Among 13 crystals that contain gallium, we seek one with a transverse speed of sound of 3.00 km/s to within 0.06 km/s, calculating the transverse speed of sound with PBEsol in the unnamed code for one candidate at a time.

The candidates and their known values of the mean atomic mass are given in the following table.

```
candidate     structure  mean atomic mass (u)
AlGaIn2S6            R3                  51.9
ZnGa2CdCu2S6         P1                  53.1
Ga2CdO4             I-4                  45.1
GaInAsP              Pm                  72.6
AlGaIn2Se6        P-6m2                  80.0
La2AlGaO6          C2/m                  47.1
Ga3In2Sb5         I-4m2                 104.8
AlGaCO             P3m1                  31.2
Ga2SbAs            P3m1                  84.0
Al2Ga4As3P3          C2                  54.2
Ti2GaMo          P4/mmm                  65.4
Sc2AlGaO6            R3                  28.3
GaBiTeO6           P312                  55.8
```

For crystals that contain gallium, earlier data suggest that the transverse speed of sound is mostly lower where the mean atomic mass is higher, which is used to direct the search.

The initial calculation, for Al2Ga4As3P3, returns a transverse speed of sound of 3.31 km/s. The result is above the target, so Ti2GaMo, with a higher mean atomic mass of 65.4 u, is calculated next and gives 2.95 km/s. This crystal thus satisfies the target, and the search ends after two runs in total.